## Ionisation energy as a criterion for choosing among films with (11-20) faces

This entry searches 10 films with (11-20) faces for an ionisation energy of 5.63 eV, allowing a deviation of 0.05 eV. Each candidate is calculated separately with PBE in Quantum ESPRESSO 7.5. For each of the candidates, the band gap is already known from previous calculations and is shown below.

| candidate | crystal structure | film | band gap (eV) |
|---|---|---|---|
| Ge(11-20) | P6_3/mmc | 6.1 Å, H-capped | 1.9 |
| Tl3ICl2(11-20) | P-6m2 | 4.6 Å | 2.8 |
| CuInS2(11-20) | P3m1 | 5.9 Å | 0.5 |
| CaCd2As2(11-20) | P-3m1 | 4.5 Å | 1.0 |
| Mg4CdS5(11-20) | R3m | 6.1 Å | 2.6 |
| GaInP2(11-20) | P3m1 | 4.0 Å | 1.9 |
| ZnSiN2(11-20) | P3m1 | 9.2 Å | 1.1 |
| LiNbS3(11-20) | R3c | 6.3 Å | 1.1 |
| PtTeSe(11-20) | P-3m1 | 3.9 Å | 0.3 |
| Ga2In2SbAsN2(11-20) | – | 8 Å, Sb at the surface | 0.4 |

For films with (11-20) faces, previous results indicate that the ionisation energy is mostly higher where the band gap is larger. The choice of the next candidate is based on this trend.

The first candidate is Ga2In2SbAsN2(11-20), for which the ionisation energy comes out as 4.84 eV.

As the result falls short of the target, the next candidate should have a larger band gap. GaInP2(11-20), with 1.9 eV, gives 5.66 eV.

The search thus ends with this crystal, whose value matches the target of 5.63 eV within the tolerance.